The aim is to find, among 10 crystals of space group Cmmm, one with a density of states near the Fermi level of 0.247 states/eV per atom ± 0.020 states/eV per atom. Candidates are calculated one by one with PW91 in VASP. Relaxation of the structures was done earlier with PBE, not with the method used here.

For each candidate, the mean atomic mass is known in advance. The values are:

\begin{tabular}{lr}
\hline
candidate & mean atomic mass (u) \\
\hline
TaNbO4 & 56.31 \\
TiAl2 & 33.94 \\
TiTaO4 & 48.80 \\
LaCdNiSi & 84.52 \\
RuWO4 & 58.15 \\
WMo & 139.90 \\
NbSiO4 & 30.83 \\
CoRu & 80.00 \\
LaNiHgSi & 106.57 \\
NbWO4 & 56.79 \\
\hline
\end{tabular}

Among crystals of space group Cmmm, earlier results link a higher mean atomic mass to a higher density of states near the Fermi level in most cases. We use this to choose. The search begins with TiTaO4. The calculated density of states near the Fermi level is 0.558 states/eV per atom. The result exceeds the target. We move to NbSiO4, with a lower mean atomic mass of 30.83 u, and get 0.209 states/eV per atom. A linear estimate from the last two results gives a mean atomic mass of about 32.79 u. The closest remaining candidate is TiAl2 (33.94 u), which gives 0.449 states/eV per atom. The search ends without a match. Based on the results so far and the search rule, the wanted crystal should have a mean atomic mass between 30.83 u and 33.94 u. No untried candidate falls in that range. The closest result was for NbSiO4, at 0.209 states/eV per atom.